**Shear strain between [001] and [100] required for a target mean nearest-neighbour distance in Ga5InAs6 (Pmm2)**

This entry documents a search for the shear strain between [001] and [100] at which Ga5InAs6 (Pmm2) attains a mean nearest-neighbour distance of 2.460 Å (tolerance 0.001 Å), using MACE-MPA-0+D3(BJ) in MACE. Calculations are available only at the following settings: 0, +2.25, +4.5 and +6.75 %.

Starting at +4.5 %, the value obtained is 2.466 Å. The value is higher than required. A second run, at +2.25 %, is needed to see which way it changes, and it gives 2.471 Å. A linear estimate from the last two results places the target near +7.2 %. The closest setting, +6.75 %, gives 2.460 Å. As the result falls within the tolerance, the search is complete.

For reference, every run described above is collected in the table below, in chronological order.

\begin{tabular}{lr}
\hline
strain (\%) & mean nearest-neighbour distance (Å) \\
\hline
4.5 & 2.466 \\
2.25 & 2.471 \\
6.75 & 2.460 \\
\hline
\end{tabular}